To find which of 9 crystals of four elements reaches a minimum direct gap of 2.75 eV (within 0.06 eV), I ran MS0 in VASP on one candidate after another.

From earlier calculations I already had the formation energy of each candidate:

\begin{tabular}{lr}
\hline
candidate & formation energy (eV/atom) \\
\hline
B3SbAsP (Imm2) & -0.0112 \\
GaB2SbP2 (P3m1) & 0.0005 \\
AlB2SbP2 (P3m1) & -0.0951 \\
HfTiN2O (I4mm) & -2.2160 \\
CaTaNO2 (P4mm) & -2.4440 \\
Al2AgAsSe2 (I-4m2) & -0.6428 \\
Ga3SbAsP (Imm2) & -0.2649 \\
CsZn4AsP2 (P4/mmm) & -0.2859 \\
Sc2AgAsSe2 (I-4m2) & -1.0209 \\
\hline
\end{tabular}

For crystals of four elements, earlier results show that those with a higher formation energy mostly have a smaller minimum direct gap, so I used that to guide the choice.

The first run, on CsZn4AsP2, gives 0.25 eV. To bring the value up, HfTiN2O is chosen for its lower formation energy (−2.2160 eV/atom). Result: 1.86 eV. The value is too low, so CaTaNO2 is tried next for its lower formation energy of −2.4440 eV/atom. It gives 2.77 eV. So this is the crystal I was looking for.